Which of these 12 crystals of space group Cm reaches a maximum zone-centre phonon frequency without LO shift of 300.80 cm⁻¹, to within 10.00 cm⁻¹? Candidates were calculated one by one, PBE in GPAW. Known beforehand for each candidate is its mean atomic mass:

<table>
<tr><th>candidate</th><th>mean atomic mass (u)</th></tr>
<tr><td>In4SbAsP2</td><td>89.7</td></tr>
<tr><td>AlGaIn2Sb4</td><td>101.7</td></tr>
<tr><td>GeSnS2</td><td>63.9</td></tr>
<tr><td>LiPSe2</td><td>49.0</td></tr>
<tr><td>AlIn4As5</td><td>86.1</td></tr>
<tr><td>TaNbP2</td><td>84.0</td></tr>
<tr><td>Al3Ga2Sb3As2</td><td>73.6</td></tr>
<tr><td>Zn3Be3Se2S4</td><td>42.4</td></tr>
<tr><td>Ge2Sn2Te3Se</td><td>105.6</td></tr>
<tr><td>SiGe</td><td>50.4</td></tr>
<tr><td>SiGe2C3</td><td>34.9</td></tr>
<tr><td>SiGe3Sn2</td><td>80.6</td></tr>
</table>

Among crystals of space group Cm, a higher mean atomic mass has mostly gone with a lower maximum zone-centre phonon frequency without LO shift in earlier results, so the search uses that. The calculated maximum zone-centre phonon frequency without LO shift of TaNbP2, the first candidate, is 417.02 cm⁻¹. The result is too high. AlGaIn2Sb4, whose mean atomic mass is 101.7 u and so higher, gives 291.41 cm⁻¹. This crystal meets the target within the tolerance. Total: two runs.